The question addressed here is at which pressure the lattice parameter a of HfTiO4 (P-4m2) equals 3.427 Å to within 0.004 Å. Calculations with SevenNet-0 in SevenNet are used to answer it. The available runs are restricted to the settings 0, 5, 10 and 20 GPa.

Starting at 0 GPa, the calculation returns 3.505 Å.
It is known that pressure usually shortens the lattice parameters. With the present value too high, the appropriate next setting is 10 GPa, and it gives 3.461 Å.
A linear estimate from the last two runs places the target near 17.7 GPa. The closest setting available, 20 GPa, yields 3.425 Å.
With this result the target of 3.427 Å is met within the tolerance, and the search ends.